Finding the shear strain between [100] and [001] that gives AlGaIn2N4 (I-4) a chosen band gap

For AlGaIn2N4 (I-4), what shear strain between [100] and [001] gives a band gap of 2.038 eV within 0.007 eV? Calculations with HSE06@PBE, done in GPAW, will tell us. Keep in mind that a different method, PBEsol, was used to relax the crystal structures before these calculations were done. The available settings are 0, +1.5, +3 and +4.5 %. Any answer therefore has to be one of these values.

The first run, at +1.5 %, gives 2.016 eV. We are below the target. To learn which way to go, we need a second run, and at +4.5 % it gives 1.907 eV.

Since the result moved further from the target, we switch to the other side and run at 0 %, which yields 2.042 eV. This meets the target within the tolerance, and the search stops here. All together, three runs were made. For exactly 2.038 eV, interpolation between the runs points to roughly +0.23 %.